### Finding the strain along [0001] under uniaxial stress that gives Co2NiSi6 (P-3m1) a wanted mean nearest-neighbour distance

For Co2NiSi6 (P-3m1), the mean nearest-neighbour distance is to be brought to 2.294 Å, within 0.002 Å, by choosing the strain along [0001] under uniaxial stress. Calculations with PBE in GPAW 26.7.0 at different settings settle the question. Calculations are available only at -2.4, -1.2, 0, +1.2 and +2.4 %, so the answer has to be chosen from among these settings.

The search opens with a run at 0 %, which gives 2.310 Å.

We know that stretching a crystal usually moves its atoms apart. With the value so far too high, this tells us to continue with −2.4 %, and that run yields 2.290 Å.

Since the results at −2.4 % and 0 % bracket the target, we choose −1.2 %, which lies between them, and obtain 2.300 Å.

Although 2.294 Å falls between the results for the neighbouring settings −2.4 % and −1.2 %, neither of them comes within the tolerance, so the search ends without a match. Of the two, −2.4 % comes closest with 2.290 Å, and interpolating linearly between them puts the target near −1.9 %.